**Search among crystals that contain potassium for a target elastic constant C12**

The question was which of 10 crystals that contain potassium has an elastic constant C12 of 11.92 GPa, within 2.00 GPa. We calculated the elastic constant C12 for one candidate at a time with PBE in VASP 6.6.1. Values of formation energy for all candidates were available from earlier calculations:

| candidate | structure | formation energy (eV/atom) |
|---|---|---|
| CsKF2 | P4/mmm | -2.6336 |
| KLaZr2O6 | P4/mmm | -3.2145 |
| K2PtC2 | P-3m1 | -0.1561 |
| KBa4P3O | I4/mcm | -1.3161 |
| KNbO3 | R3m | -2.5625 |
| K2HfCl6 | Fm-3m | -1.9917 |
| KCl | rock salt | -1.9816 |
| K2LiAlF6 | Fm-3m | -3.2083 |
| Rb3K3Ag2O2 | P-4m2 | -0.5668 |
| KNbS3 | R3m | -0.9757 |

We used a trend from earlier results for crystals that contain potassium: those with a higher formation energy mostly have a lower elastic constant C12.

First calculated was Rb3K3Ag2O2, with an elastic constant C12 of 7.15 GPa. This was too low, so a crystal with a lower formation energy came next: KBa4P3O, whose formation energy is -1.3161 eV/atom. It gave 13.23 GPa. This was the crystal we were looking for, so the search ended after two runs.